Finding the biaxial strain in the (0001) plane that sets the volume per atom of Zr2HfPb3O9 (P3m1)

Question: at which biaxial strain in the (0001) plane does the volume per atom of Zr2HfPb3O9 (P3m1) reach 14.623 Å³, within 0.040 Å³? We answer this with PBEsol calculations in CP2K. Runs are only possible at -1.5, 0, +1.5 and +3 %.

At 0 %, the first calculation gives 14.390 Å³. The last result is too low. The relevant physics is that stretching a crystal usually gives it more volume. +3 % lies on the side this suggests. Its result is 14.896 Å³. Drawing a straight line through the last two results gives about +1.4 %. The next run is at +1.5 %, the nearest option. The result is 14.639 Å³. This matches 14.623 Å³ within the tolerance. No further runs are needed.